## A search over films that contain tellurium for a given surface energy

Calculations with PBE in SIESTA 5.4.2 are used to identify which of 8 films that contain tellurium has a surface energy of 0.226 J/m², to within 0.009 J/m². They are done one candidate at a time. For each candidate, the mean nearest-neighbour distance has already been calculated. These values are collected in the following table.

```
candidate        crystal structure    film  mean nearest-neighbour distance (Å)
Pb2TeS(110)                 P4/mmm  12.6 Å                                2.954
Zn4CdTe5(100)                I-4m2   8.9 Å                                2.676
InTe(100)                   I4/mcm   8.6 Å                                3.019
AlCuTe2(110)                 I-42d   8.6 Å                                2.602
PtTeSe(11-20)                 P3m1   5.9 Å                                2.573
NiPdTeSe(11-20)               P3m1   4.0 Å                                2.476
Na6SiTe(11-20)               P-6m2  10.6 Å                                3.020
Hg2TeSe(11-20)                P3m1   9.1 Å                                2.711
```

Earlier results for films that contain tellurium show that those with a larger mean nearest-neighbour distance mostly have a lower surface energy. This guides the choice of the next candidate. For Pb2TeS(110), taken first, the result is 0.100 J/m². This is too low, so a crystal with a smaller mean nearest-neighbour distance is chosen next: Hg2TeSe(11-20), with a mean nearest-neighbour distance of 2.711 Å. It gives 0.164 J/m². The last two results indicate, by a linear estimate, a mean nearest-neighbour distance of roughly 2.476 Å. Among those left, NiPdTeSe(11-20) with 2.476 Å is nearest, and its result is 0.374 J/m². A straight line through the last two results puts the target at a mean nearest-neighbour distance of about 2.642 Å. Of the remaining candidates, Zn4CdTe5(100) comes nearest (2.676 Å), and it gives 0.277 J/m². The search is therefore concluded without a crystal that meets the target of 0.226 J/m². On the evidence collected and by the search rule, the mean nearest-neighbour distance of the wanted crystal should lie between 2.676 Å and 2.711 Å. No candidate that has not yet been computed lies in this range. Of the crystals examined, Zn4CdTe5(100) came closest, with 0.277 J/m².